Films that contain cobalt: selection of a candidate by density of states near the Fermi level

Calculations with PBEsol, performed in Quantum ESPRESSO for one candidate at a time, are used to find which of 15 films that contain cobalt has a density of states near the Fermi level of 0.55 states/eV per atom to within 0.03 states/eV per atom.

The candidates and their mean nearest-neighbour distance, as known from earlier calculations, are given in the table below.

```
candidate	crystal structure	film	mean nearest-neighbour distance (Å)
FeCo2NiB2(110)	Fmm2	3.6 Å	1.958
MnCoB2(100)	Pmn2_1	4.5 Å	1.938
CoRuSiGe(100)	P2_1	13.9 Å	2.356
CoPdGe2(100)	P2_1	9.5 Å	2.378
MnCo(110)	CsCl type	7.9 Å	2.366
Co3Pd(100)	Imm2	7.7 Å	2.383
FeCo(111)	–	8 Å, Fe at the surface	2.439
Fe3Co2(010)	Fmmm	7.9 Å	2.386
CoNiSi4(101)	P4/mmm	12.3 Å	2.284
Al3CoCu(11-20)	P3m1	4.0 Å	2.393
CoRh(11-20)	R-3m	7.8 Å	2.452
V2CoSe4(010)	C2/m	5.0 Å	2.324
FeCo2WP2(100)	Pmn2_1	7.2 Å	2.228
AlCoNiRu(110)	F-43m	8.1 Å	2.452
MnFe2Co2(001)	C2/m	13.3 Å	2.383
```

For films that contain cobalt, earlier results indicate that the density of states near the Fermi level is mostly higher where the mean nearest-neighbour distance is larger. This trend is used to choose the next candidate. Starting with Fe3Co2(010), one obtains a density of states near the Fermi level of 1.07 states/eV per atom. Since the result is too high, the search moves to a smaller mean nearest-neighbour distance. The candidate FeCo2WP2(100), whose mean nearest-neighbour distance is 2.228 Å, gives 1.02 states/eV per atom. As the result exceeds the target, the next candidate should have a smaller mean nearest-neighbour distance. FeCo2NiB2(110), at 1.958 Å, is chosen and yields 0.97 states/eV per atom. This is too high, so a crystal with a smaller mean nearest-neighbour distance is taken next. The choice is MnCoB2(100), with a mean nearest-neighbour distance of 1.938 Å, and it gives 0.55 states/eV per atom. It is thus the crystal that was sought, and the search ends here.